**Finding a crystal with the required surface energy among films with (110) faces**

Task: among 12 films with (110) faces, identify one whose surface energy is 1.0 J/m² to within 0.1 J/m². The surface energy is obtained with PBE calculations in VASP, one crystal at a time. For reference, earlier calculations provide the mean nearest-neighbour distance of every candidate:

| candidate | crystal structure | film | mean nearest-neighbour distance (Å) |
|---|---|---|---|
| NaBi(110) | P4/mmm | 9.7 Å | 3.2811 |
| Al2NiRu(110) | P4/mmm | 8.5 Å | 2.5062 |
| Zr2HfN3(110) | I4/mmm | 4.6 Å | 2.2149 |
| YCu(110) | CsCl type | 14.8 Å | 2.8939 |
| ZrHfCN(110) | P4/mmm | 4.6 Å | 2.2276 |
| Na2Te(110) | antifluorite | 12.9 Å | 3.1174 |
| TiN(110) | rock salt | 6.0 Å | 2.0106 |
| HfN(110) | rock salt | 19.3 Å | 2.2289 |
| KI(110) | CsCl type | 6.1 Å | 3.6396 |
| AlGaCoRu(110) | P4mm | 6.3 Å | 2.4927 |
| NbNO(110) | I4_1md | 7.0 Å | 1.8826 |
| MgO(110) | rock salt | 9.0 Å | 2.0465 |

In earlier results for films with (110) faces, the mean nearest-neighbour distance and surface energy mostly move in opposite directions, a larger mean nearest-neighbour distance going with a lower surface energy. This shapes the choice.

Candidate 1 is NaBi(110), with a surface energy of 0.3 J/m². Since the value falls short of the target, we choose a smaller mean nearest-neighbour distance: YCu(110) (2.8939 Å), which gives 1.1 J/m². Result: YCu(110) gives 1.1 J/m², which meets the target. Two runs were needed in all.